At which share of Se replaced by S does the lattice parameter b of Pd2TeSe3 (single layer) come to 5.82 Å? The tolerance is 0.01 Å. Runs are done with PET-OMAD-S in UPET. The choice is limited to 0, 33.3, 66.7 and 100 %. Runs at other settings are not possible.

Starting point: 100 %. Result: 5.65 Å. Run one was at an extreme setting. The value was below the target. Only one direction is left to search. 66.7 % was tried next. Result: 5.77 Å.

Not far enough yet. Going on to 33.3 % gives 5.82 Å. The target was 5.82 Å. This result is within the tolerance. No further runs are needed.